# Effect of biaxial strain in the (0001) plane on the minimum direct gap of GaInO3 (R32)

Calculations with LDA, performed in GPAW, are used to determine the biaxial strain in the (0001) plane at which GaInO3 (R32) attains a minimum direct gap of 1.50 eV, within 0.02 eV. Before these calculations, the structures had been relaxed with PBE. The admissible settings for a run are limited to -2.4, -1.2, 0, +1.2 and +2.4 %.

A first calculation at -2.4 % gives a value of 1.59 eV.

At the limit of the range the value obtained was higher than required. The search therefore moves inward to 0 %, for which the calculation gives 1.50 eV.

As this is within the tolerance of the target value, no further runs were made. The search required two runs.